The aim is to find the pressure at which Ag (bcc) has a Fermi velocity of 14.61 ×10⁵ m/s, to within 0.01 ×10⁵ m/s. Calculations were performed with r2SCAN using GPAW. Calculations are available only at the following settings: 0, 2.5, 5, 7.5 and 10 GPa.

The first run, at 0 GPa, gives 14.41 ×10⁵ m/s. A value that is too low at the outermost setting leaves only one direction open. This was the outcome of the first run, and the search continued with 2.5 GPa, which gave 14.42 ×10⁵ m/s. Moving further in the same direction, the next run is made at 7.5 GPa. It gives 14.53 ×10⁵ m/s. On a straight line through the last two results, the target lies at approximately 11.1 GPa. At 10 GPa, the closest available setting, the value is 14.61 ×10⁵ m/s. This value lies within the tolerance of the target, and the search stops after four runs.